The question is which of 10 crystals that contain lead has a minimum direct gap of 2.48 eV, within 0.09 eV. The minimum direct gap is calculated with PBE in GPAW, one candidate at a time. Values of the formation energy from earlier calculations are available for all candidates and are given in the table.

| candidate | formation energy (eV/atom) |
|---|---|
| ZrSnPb2O6 (Fm-3m) | -1.914 |
| CaAl4PbS8 (P422) | -1.178 |
| Cs2PbCl6 (Fm-3m) | -1.408 |
| Pb5Se2S3 (Imm2) | -0.549 |
| Ca2PbF6 (P-3m1) | -3.371 |
| Cs2Pb2I3Cl3 (Pmmm) | -1.330 |
| ScTaPd2Pb2 (R3m) | -0.300 |
| BaZrSnPbO6 (P4mm) | -2.322 |
| Sr2ZrPbO6 (C2/m) | -2.503 |
| ZrSnPb2O6 (R3m) | -1.945 |

Among crystals that contain lead, a higher formation energy has in earlier results mostly gone with a smaller minimum direct gap, which served as a guide in choosing the next candidate.

1. Starting with Cs2Pb2I3Cl3, the calculation gives a minimum direct gap of 1.30 eV.
2. As the value is below the target, BaZrSnPbO6 is chosen next for its lower formation energy of -2.322 eV/atom, and it gives 2.53 eV.

This crystal is therefore the one that was sought, and the search ended there.